Screening crystals with the half-Heusler structure by effective electron mass

Which of 12 crystals with the half-Heusler structure has an effective electron mass of 1.140 mₑ, within 0.020 mₑ? The effective electron mass is calculated with PBEsol in CP2K 2026.2, one candidate at a time.

Earlier calculations already provide the minimum direct gap for each candidate. These values are:

| candidate | minimum direct gap (eV) |
|---|---|
| HfPdSn | 1.321 |
| TiPdGe | 1.543 |
| NaZnP | 0.484 |
| VCoSn | 1.108 |
| ZrPdSn | 1.013 |
| NbFeP | 1.206 |
| VCoSi | 1.048 |
| TiNiGe | 1.350 |
| NbFeAs | 1.307 |
| TiNiSi | 1.294 |
| TiPtGe | 1.829 |
| LiZnP | 1.510 |

For crystals with the half-Heusler structure, earlier results indicate that the effective electron mass is mostly larger where the minimum direct gap is larger. The choice of candidates follows this trend. For TiNiSi, the first candidate, the effective electron mass comes out at 0.867 mₑ. Since the value is below the target, the next candidate has a larger minimum direct gap: TiPdGe at 1.543 eV, giving 1.142 mₑ. The search therefore ends: this is the crystal sought.